# Selecting from crystals of the Cu3Au type by Debye temperature

The aim is to find, among 12 crystals of the Cu3Au type, a crystal whose Debye temperature is within 6.0 K of 496.6 K. Each candidate is calculated in turn with PET-OMAD-S in UPET. The table lists the mean nearest-neighbour distance of each candidate from previous calculations.

| candidate | mean nearest-neighbour distance (Å) |
|---|---|
| MgAg3 | 2.882 |
| Rh3Ir | 2.681 |
| LiIn3 | 3.163 |
| PdPt3 | 2.758 |
| Ti3Hg | 2.882 |
| Mg3Bi | 3.228 |
| LiPt3 | 2.704 |
| ZrPt3 | 2.825 |
| LuIn3 | 3.203 |
| AgAu3 | 2.877 |
| Pt3Rh | 2.744 |
| AlPb3 | 3.392 |

Earlier results for crystals of the Cu3Au type show that those with a larger mean nearest-neighbour distance mostly have a lower Debye temperature, which guides the choice.

For the first candidate, ZrPt3, the Debye temperature is 323.7 K. Since the result is too low, we turn to a smaller mean nearest-neighbour distance and take Rh3Ir (2.681 Å). It gives 494.9 K. This result is within tolerance of the target, so this is the crystal sought.